Among films with (110) faces that contain ruthenium, one crystal with the wanted work function

Among 13 films with (110) faces that contain ruthenium, a crystal is sought whose work function is 4.884 eV, within 0.030 eV. Each candidate is calculated in turn with PBEsol, using the unnamed plane-wave code.

Earlier calculations give the mean nearest-neighbour distance of each candidate, listed below.

| candidate | crystal structure | film | mean nearest-neighbour distance (Å) |
|---|---|---|---|
| Sc3AuRu2(110) | P4/mmm | 9.2 Å | 2.6855 |
| Al5Ni2PtRu2(110) | P4/mmm | 6.4 Å | 2.4856 |
| Pd2Ir7Ru5Si14(110) | – | 15 Å, Pd at the surface | 2.4758 |
| CoNiRu2(110) | Pmmm | 8.4 Å | 2.4806 |
| Al5Cu3Ru2(110) | C2/m | 15.9 Å | 2.4832 |
| Co3Ru2Si5(110) | P4/mmm | 6.1 Å | 2.3650 |
| TiNbRu2(110) | – | 9 Å, Ru at the surface | 2.6023 |
| Ti7Ru14Si5Sn2(110) | – | 15 Å, Sn at the surface | 2.5406 |
| CoNiPtRu(110) | P4mm | 7.4 Å | 2.4654 |
| CoRu(110) | P4/mmm | 10.8 Å | 2.4700 |
| Al2RhRu(110) | P4/mmm | 8.4 Å | 2.5444 |
| Ta2RuW(110) | P4/mmm | 11.2 Å | 2.6725 |
| Al2NiRu(110) | P4/mmm | 10.5 Å | 2.4872 |

Earlier results for films with (110) faces that contain ruthenium show that those with a larger mean nearest-neighbour distance mostly have a smaller work function. This guides the choice of candidates.

For the first candidate, Al2RhRu(110), the work function is found to be 4.795 eV. This is too low, so a crystal with a smaller mean nearest-neighbour distance is taken next: Al2NiRu(110), whose mean nearest-neighbour distance is 2.4872 Å. It gives 4.883 eV. With the target at 4.884 eV, this result is close enough, and the search concludes with this crystal.